The task is to find the biaxial strain in the (100) plane at which KMgAs (P4/nmm) has a band gap of 0.990 eV, within 0.020 eV. Each trial is a PBE calculation in FLEUR. We are restricted to the settings -3, -1.5, 0, +1.5 and +3 %, since runs are possible at these and at no others.

The first run, at 0 %, gives 1.123 eV. We are above the target, but with only one point we cannot say which way to move. A run at -1.5 % gives 1.179 eV. From a linear estimate, about +3.6 % should hit the target. The closest available setting is +3 %, and its result is 0.834 eV. A linear estimate from the last two runs puts the target at roughly +1.0 %. The nearest setting we can use is +1.5 %, and there the result is 0.976 eV. This lies within the tolerance, so we are finished after four runs.